## Tuning the minimum direct gap of AlGa5As4P2 (Pmm2) by shear strain between [010] and [001]

The question considered here is the shear strain between [010] and [001] at which AlGa5As4P2 (Pmm2) attains a minimum direct gap of 0.910 eV, with a tolerance of 0.010 eV. Calculations with optB88-vdW, carried out in CP2K, are used to answer it. All calculations used structures that had previously been relaxed with r2SCAN. Calculations are available only at 0, +1.8, +3.6 and +5.4 %.

Starting at 0 %, the calculation gives 0.963 eV. A value that is too high at the very edge of the range leaves only one direction open. Accordingly, +3.6 % is tried next, with a result of 0.825 eV.

A straight line through the two most recent results suggests the target near +1.4 %. The closest available setting is at +1.8 %, and there the value is 0.907 eV. This is within the tolerance of the target, and the search ends here.